# Search among crystals that contain lutetium for a given formation energy

One candidate at a time, LDA calculations in VASP are used to find which of 16 crystals that contain lutetium reaches a formation energy of -2.153 eV/atom, to within 0.100 eV/atom. The table below lists the volume per atom for each candidate, as obtained in earlier calculations.

```
candidate              volume per atom (Å³)
Lu2ScGaSe6 (P-6m2)                   25.118
LaLuMgO4 (I4mm)                      12.041
Lu2MnAlO6 (P4/mmm)                    9.555
LuSe (wurtzite)                      27.242
Lu2Si3O9 (P6_3/mcm)                  12.561
Lu2AlGaO6 (R3)                       10.837
LuAlO3 (R32)                         10.712
LuFeAsO (P4/nmm)                     13.798
LuScTa2O8 (I-4m2)                    13.140
LuPd2Sn (Heusler)                    17.679
Sr2LuNbO6 (P4/mmm)                   13.584
LuPtBi (half-Heusler)                23.217
LuSe (rock salt)                     20.802
LaLuO3 (P3m1)                        13.723
LaLuAl2O6 (I-42m)                    10.083
Lu3AlO6 (R-3)                        11.995
```

The selection was guided by earlier results for crystals that contain lutetium, according to which those with a larger volume per atom mostly have a higher formation energy.

The first candidate is LaLuMgO4. Its formation energy comes out as -3.479 eV/atom.

Below target, hence a candidate with a larger volume per atom: LuPd2Sn (volume per atom 17.679 Å³) gives -0.907 eV/atom.

The target corresponds, by a straight line through the two latest results, to a volume per atom of about 14.948 Å³. LuFeAsO is closest at 13.798 Å³. It gives -2.116 eV/atom.

This matches the target within the tolerance, and the search ends with this crystal.